### Finding a crystal with a target substitution energy among point defects in crystals that contain nitrogen

Among 9 point defects in crystals that contain nitrogen, we look for a substitution energy of -2.414 eV, within 0.200 eV, by computing one candidate at a time with r2SCAN in the unnamed plane-wave code.

Earlier calculations provide the change in volume per atom of each candidate, listed in the following table.

<table>
<tr><th>candidate</th><th>crystal structure</th><th>defect</th><th>change in volume (%)</th></tr>
<tr><td>Sc4In3N7</td><td>C2/m</td><td>O-doped, cell of 28 atoms</td><td>-0.043</td></tr>
<tr><td>Nb2CN</td><td>P-6m2</td><td>Cl-doped, cell of 48 atoms</td><td>1.459</td></tr>
<tr><td>YScInN3</td><td>I4mm</td><td>C-doped, cell of 30 atoms</td><td>0.964</td></tr>
<tr><td>InBSbN</td><td>R3m</td><td>S-doped, cell of 28 atoms</td><td>3.854</td></tr>
<tr><td>Ti2InN</td><td>P6_3/mmc</td><td>Hf-doped, cell of 32 atoms</td><td>1.183</td></tr>
<tr><td>Sc3InN4</td><td>C2/m</td><td>Al-doped, cell of 48 atoms</td><td>-1.457</td></tr>
<tr><td>Zr2Ti3N5</td><td>R-3m</td><td>Sn-doped, cell of 40 atoms</td><td>1.706</td></tr>
<tr><td>VRuN</td><td>I-4m2</td><td>O-doped, cell of 30 atoms</td><td>0.305</td></tr>
<tr><td>TaNbN2</td><td>P-6m2</td><td>S-doped, cell of 48 atoms</td><td>2.053</td></tr>
</table>

The choice follows a trend from earlier results: among point defects in crystals that contain nitrogen, a larger change in volume per atom mostly comes with a higher substitution energy.

Our first calculation, for S-doped InBSbN, gives 0.064 eV.

To bring the value down, we move to S-doped TaNbN2, which has a smaller change in volume per atom (2.053 %). Its result is 3.517 eV.

The result for S-doped TaNbN2 moves away from the target, against the rule of thumb, so the change in volume per atom is not all that counts. We continue the search. A smaller change in volume per atom should lower the result, so we calculate Al-doped Sc3InN4, with -1.457 %, and find -2.321 eV.

This crystal fulfils the criterion, which concludes the search.